Finding the biaxial strain in the (0001) plane at which WMoS4 (P-6m2) reaches a target density

For WMoS4 (P-6m2), the biaxial strain in the (0001) plane is varied until the density comes to 6.75 g/cm³, within 0.02 g/cm³. The calculations use LDA in GPAW. The choice of setting is restricted to -2, -1, 0, +1 and +2 %.

The first run, at +2 %, gives 6.44 g/cm³. Value too low. The correction follows from the fact that stretching a crystal usually lowers its density, so +1 % is run next and gives 6.54 g/cm³.

A linear estimate from the last two runs puts the target near -1.1 %. The next run is at -1 %, the closest setting available, and gives 6.75 g/cm³. This is within the tolerance, and the search ends after three runs.